**Screening crystals of space group R-3m that contain phosphorus for a target bulk modulus**

Task: find which of 12 crystals of space group R-3m that contain phosphorus has a bulk modulus of 41 GPa, within 4 GPa. Bulk modulus calculated one candidate at a time with PET-MAD-S 1.6 in UPET 0.3.1.

Mean nearest-neighbour distance for each candidate, from earlier calculations:

| candidate | mean nearest-neighbour distance (Å) |
|---|---|
| Cs2Rb2PBr | 3.4825 |
| Cs2Rb2PI | 3.5360 |
| Pb6As3P | 2.9540 |
| LiNbP2 | 2.5597 |
| ScGaP2 | 2.5909 |
| Ca6As3P | 2.9157 |
| Rb4ZnP2 | 2.9165 |
| CaP2C | 1.9641 |
| Zr2Hf2PC3 | 2.3466 |
| Cs2Rb2PCl | 3.4417 |
| La2PN | 2.7446 |
| GaP | 2.2908 |

The choice of candidates relies on earlier results for crystals of space group R-3m that contain phosphorus, in which a larger mean nearest-neighbour distance has mostly come with a lower bulk modulus. Began with GaP, which gives 77 GPa. Too high, so the search moves to a larger mean nearest-neighbour distance. ScGaP2, with 2.5909 Å, gives 101 GPa. Against the heuristic: ScGaP2 is further from the target. Mean nearest-neighbour distance is not all that counts. Continuing. Since the value is too high, a crystal with a larger mean nearest-neighbour distance is chosen next. This is Pb6As3P, with 2.9540 Å, and it gives 39 GPa. This is the crystal sought. Search closed.